## Locating the pressure at which RbHgBr3 (cubic perovskite) attains a required mean nearest-neighbour distance

Using VASP 6.6.1 with r2SCAN+D3(BJ), we determined which pressure brings the mean nearest-neighbour distance of RbHgBr3 (cubic perovskite) to 2.923 Å, allowing a deviation of 0.005 Å. Runs are available at 0, 1, 2, 3 and 4 GPa and at no other settings.

At 0 GPa, the calculated value is 3.001 Å.

The value obtained so far is too high. Since pressure usually brings the atoms closer together, the next run was made at 1 GPa, which gives 2.970 Å.

This moves towards the target but does not reach it. Continuing in the same direction to 2 GPa yields 2.944 Å.

The last two values, joined by a straight line, point to about 2.8 GPa. Since 3 GPa is the closest available setting, it was used next and gives 2.920 Å.

This lies within the tolerance, and the search ends here.